**A search among crystals that contain scandium for a given effective hole mass**

We look for a crystal among 12 crystals that contain scandium whose effective hole mass is 0.84 mₑ, to within 0.03 mₑ. Each candidate is calculated in turn with r2SCAN, using the unnamed code.

For each candidate, the minimum direct gap is already known from previous calculations. The values are:

| candidate | minimum direct gap (eV) |
|---|---|
| ScAuO2 (R-3m) | 2.284 |
| ScAuC (P6_3mc) | 0.497 |
| Sc2ZnO4 (spinel) | 3.662 |
| ScIn2BN4 (P3m1) | 0.949 |
| ScAl3Ga2N6 (Cm) | 3.626 |
| Sc4Al3N7 (C2/m) | 1.651 |
| ScTaPb2O6 (Amm2) | 3.355 |
| ScAlInN3 (P3m1) | 2.191 |
| ScAlAg2O4 (P-3m1) | 2.798 |
| Sc2AlN3 (Immm) | 2.045 |
| Sc2GaN3 (P-3m1) | 2.382 |
| LuScAl2O6 (I-42m) | 3.498 |

Among crystals that contain scandium, a larger minimum direct gap has mostly gone together with a larger effective hole mass in earlier results. The search uses this as a guide.

A first calculation, for Sc2GaN3, yields 0.73 mₑ. To bring the value up, we go to a larger minimum direct gap. The candidate ScAlAg2O4, at 2.798 eV, gives 0.81 mₑ. This crystal therefore meets the requirement, which completes the search.